For TiO2 (I4_1/amd), the density should reach 3.880 g/cm³, give or take 0.006 g/cm³. The setting varied is the biaxial strain in the (110) plane, and each run uses PET-OMat-S in UPET 0.3.1. Runs are available only at the following settings: -3, -2, -1 and 0 %.

The first calculation is done at -2 % and comes out at 3.844 g/cm³.

The value so far is too low. Since stretching a crystal usually lowers its density, the next setting to try is -3 %, and it gives 3.882 g/cm³.

The result lies within the tolerance, and the search is finished.

An interpolation between the runs puts the point of exactly 3.880 g/cm³ at about -2.95 %.